# Finding a crystal with the right shear modulus among crystals of space group P4/mmm

Our goal is to find, among 15 crystals of space group P4/mmm, a crystal with a shear modulus of 54.35 GPa, to within 5.00 GPa. The shear modulus is calculated with PET-OMAD-S in UPET, one candidate at a time.

The table below lists the volume per atom for each candidate, taken from earlier calculations.

| candidate | volume per atom (Å³) |
|---|---|
| SrCa2La | 40.8 |
| Al5Ag3 | 16.2 |
| MgZr2IN3 | 15.1 |
| Al2Mo | 18.7 |
| PtIr | 14.5 |
| SrMgSe2 | 25.7 |
| Sr2SeS | 28.2 |
| ReWO6 | 13.5 |
| SrAg | 28.4 |
| AgPd | 15.5 |
| CaMg2AsN | 16.9 |
| CuIr | 12.9 |
| Na4SeS | 24.5 |
| Li2MgBi | 20.5 |
| ScHfN2 | 11.2 |

Earlier results for crystals of space group P4/mmm show that those with a larger volume per atom mostly have a lower shear modulus, and we use this to guide the choice.

Starting with ScHfN2, the shear modulus is 176.45 GPa. Too high. SrAg, whose volume per atom is 28.4 Å³, is larger in volume per atom and gives 16.77 GPa. If we draw a straight line through the last two points, the target sits near a volume per atom of 24.4 Å³. The nearest remaining candidate is Na4SeS, at 24.5 Å³, which gives 15.15 GPa. Na4SeS doesn't follow the rule of thumb, since its result lies further from the target. So there is more to it than the volume per atom. With the value below the target, Al2Mo is tried next for its smaller volume per atom of 18.7 Å³. The result is 53.83 GPa. So Al2Mo is our crystal, with 53.83 GPa, close enough to 54.35 GPa. We needed four runs.